### Matching a wanted density in HfNb2Pb3O9 (Cmmm) by changing the biaxial strain in the (001) plane

For HfNb2Pb3O9 (Cmmm), I look for the biaxial strain in the (001) plane at which the density comes to 9.39 g/cm³, within 0.03 g/cm³, using r2SCAN in VASP. I can run the calculations at -2.4, -1.2, 0, +1.2 and +2.4 % and at no other settings.

The first result, at 0 %, is 9.22 g/cm³. At this point the result is too low, and stretching a crystal usually lowers its density. That points to −1.2 %, and the run there gives 9.37 g/cm³. This meets the target 9.39 g/cm³ within the tolerance, so no further runs are needed.